We are given 15 crystals that contain sodium and need one with a band gap of 2.7 eV, to within 0.1 eV. Candidates are calculated one by one using LDA in the unnamed code. The volume per atom of each candidate is known from earlier calculations and is listed in the table below.

```json
[
  {"candidate": "NaAlTe2", "structure": "Amm2", "volume per atom (Å³)": 27.07},
  {"candidate": "NaNO3", "structure": "R-3c", "volume per atom (Å³)": 11.24},
  {"candidate": "Na3ClO", "structure": "Pm-3m", "volume per atom (Å³)": 16.80},
  {"candidate": "NaLaZr2O6", "structure": "Cm", "volume per atom (Å³)": 13.53},
  {"candidate": "NaLiNb2O6", "structure": "R3", "volume per atom (Å³)": 10.94},
  {"candidate": "Na2PdC2", "structure": "P-3m1", "volume per atom (Å³)": 16.95},
  {"candidate": "Na2Au", "structure": "I4/mcm", "volume per atom (Å³)": 23.11},
  {"candidate": "Na2MgHg", "structure": "P6_3/mmc", "volume per atom (Å³)": 24.63},
  {"candidate": "NaNbO3", "structure": "R3c", "volume per atom (Å³)": 11.50},
  {"candidate": "Na2MgZn", "structure": "P6_3/mmc", "volume per atom (Å³)": 23.61},
  {"candidate": "NaTaO3", "structure": "Amm2", "volume per atom (Å³)": 12.01},
  {"candidate": "NaLaZr2O6", "structure": "Fm-3m", "volume per atom (Å³)": 13.50},
  {"candidate": "KNaGa3", "structure": "I4/mmm", "volume per atom (Å³)": 23.86},
  {"candidate": "Na2Ga3", "structure": "I4/mmm", "volume per atom (Å³)": 21.83},
  {"candidate": "NaYAsBr", "structure": "R3m", "volume per atom (Å³)": 25.29}
]
```

Earlier results for crystals that contain sodium show that those with a larger volume per atom mostly have a smaller band gap. This guides the choice of the next candidate.

We begin with NaYAsBr and obtain 1.9 eV.

Too low, then. Next is Na2Ga3, whose volume per atom of 21.83 Å³ is smaller, and it yields 0.0 eV.

Against the rule of thumb, the result for Na2Ga3 moved away from the target, so volume per atom is not all that counts. The search continues. As the value falls short of the target, the next candidate should have a smaller volume per atom. This is NaLiNb2O6, at 10.94 Å³, which gives 3.2 eV.

From a linear estimate, the target corresponds to a volume per atom near 12.64 Å³. The closest remaining crystal is NaTaO3, at 12.01 Å³, and its result is 2.4 eV.

Next, a linear estimate gives a volume per atom of about 11.61 Å³, and NaNbO3, with 11.50 Å³, is the closest candidate left. It gives 2.8 eV.

That result matches the target of 2.7 eV, and the search stops after five runs.